## Value of the thickness of a film with (110) faces for a chosen surface energy in In2AsP (I-42d)

The surface energy of In2AsP (I-42d) should reach 0.651 J/m², within 0.002 J/m². The thickness of a film with (110) faces needed for this is found from r2SCAN calculations in the unnamed plane-wave code. Calculations are available only at the following settings: 4.3, 8.6, 12.9 and 17.2 Å.

The first run, at 8.6 Å, gives 0.634 J/m². Since the value is too low and its trend unknown, a second run is made at 4.3 Å. It yields 0.525 J/m². The last step led away from the target. At 17.2 Å, on the other side, the value is 0.652 J/m². The target of 0.651 J/m² is thus met within the tolerance, and the search stops here.

The runs appear in the table below in the order in which they were carried out.

```
thickness (Å),surface energy (J/m²)
8.6,0.634
4.3,0.525
17.2,0.652
```